Among 12 crystals of space group P2_1/c, we seek a minimum direct gap of 4.591 eV, allowing a deviation of 0.100 eV. Calculations with PBE in VASP proceed one candidate at a time. The table below lists the volume per atom for every candidate, taken from earlier calculations.

| candidate | volume per atom (Å³) |
|---|---|
| SnPO3 | 21.232 |
| Sr2ZrHfO6 | 14.020 |
| Ba2Bi2O5 | 19.735 |
| SiPSe3 | 26.966 |
| WPbO4 | 15.819 |
| Ba2Sb2O5 | 18.488 |
| AgP2 | 19.260 |
| K6Si2O7 | 17.754 |
| HfGeO4 | 11.183 |
| HfB2O5 | 8.652 |
| Ba2As2O5 | 18.471 |
| CdP2 | 24.074 |

The choice of the next candidate follows a trend seen in earlier results for crystals of space group P2_1/c: a larger volume per atom mostly comes with a smaller minimum direct gap.

We take SiPSe3 first and obtain a minimum direct gap of 1.380 eV. Since the result falls short of the target, the next candidate has a smaller volume per atom. We take Sr2ZrHfO6 (14.020 Å³) and find 3.867 eV. Drawing a straight line through the two latest results, we expect the target at a volume per atom of roughly 10.251 Å³. HfGeO4, with 11.183 Å³, lies nearest among the rest. It yields 2.393 eV. The rule of thumb fails for HfGeO4, whose result lies further from the target. The volume per atom therefore does not determine everything, and we carry on. We are below the target and move to HfB2O5, whose volume per atom of 8.652 Å³ is smaller. This gives 4.582 eV. HfB2O5 meets the target with 4.582 eV, after four runs.